We want to find, among 15 crystals with the antifluorite structure, a crystal with a bulk modulus of 208.1 GPa, allowing 7.0 GPa either way. The bulk modulus is calculated for one candidate after another with r2SCAN in VASP.

The table below lists the mean nearest-neighbour distance of each candidate, taken from earlier calculations.

| candidate | mean nearest-neighbour distance (Å) |
|---|---|
| Rh2As | 2.4662 |
| Al2Pt | 2.5552 |
| Ba2Si | 3.4783 |
| Ga2Pt | 2.5702 |
| Be2Ge | 2.3208 |
| In2Pt | 2.7759 |
| Rb2O | 2.9268 |
| Mg2Cu | 2.6977 |
| Mg2Sn | 2.9228 |
| Sr2Si | 3.3041 |
| Be2C | 1.8741 |
| Al2Ru | 2.5202 |
| In2Pd | 2.7727 |
| Pd2Si | 2.4644 |
| Ca2Si | 3.1038 |

Among crystals with the antifluorite structure, earlier results show that the bulk modulus is mostly lower when the mean nearest-neighbour distance is larger. This guides our choice of candidate.

We start with Sr2Si. The calculation gives 31.0 GPa. To bring the value up toward the target, we try Be2Ge, with a smaller mean nearest-neighbour distance of 2.3208 Å. The result is 97.0 GPa. Too low. The next candidate should have a smaller mean nearest-neighbour distance, so we take Be2C, at 1.8741 Å, and get 203.8 GPa. We are now close enough to the target of 208.1 GPa, and this crystal is the one we wanted.